Finding a target effective electron mass among crystals of four elements

Which of 11 crystals of four elements has an effective electron mass of 1.7 mₑ, within 0.1 mₑ? We calculate the effective electron mass with LDA in VASP, one candidate at a time. The minimum direct gap of each candidate is known from earlier calculations and appears below.

```
candidate   structure  minimum direct gap (eV)
Mg2GaAgTe4      I-42m                    1.200
ZrSn2Pb3O9     P4/mmm                    2.548
YScInN3          Imm2                    1.404
Cs2MgAsI         Ima2                    1.045
Zr2TiGeO8        Pmm2                    2.093
TaPb2BiO6         R-3                    1.901
YNbGe2O8          I-4                    2.991
MgCd2HgSe4      I-42m                    0.570
InPb2PO6       P4/mmm                    0.855
BaAuTeF        P4/nmm                    0.571
Sc3AlIn2N6       C2/m                    0.819
```

Among crystals of four elements, earlier results show that a larger minimum direct gap mostly goes with a larger effective electron mass. This guides the choice.

1. The first calculation treats Mg2GaAgTe4 and yields 0.1 mₑ.
2. The result falls short of the target. We move to a larger minimum direct gap and pick ZrSn2Pb3O9 (2.548 eV), which gives 0.4 mₑ.
3. The result stays under the target. The next candidate, YNbGe2O8, has a larger minimum direct gap (2.991 eV) and gives 2.1 mₑ.

After three runs, no candidate remains in the expected range. Judging by the results and the rule behind the search, the wanted crystal should have a minimum direct gap between 2.548 eV and 2.991 eV. No untried crystal lies there. The closest result comes from YNbGe2O8, with 2.1 mₑ.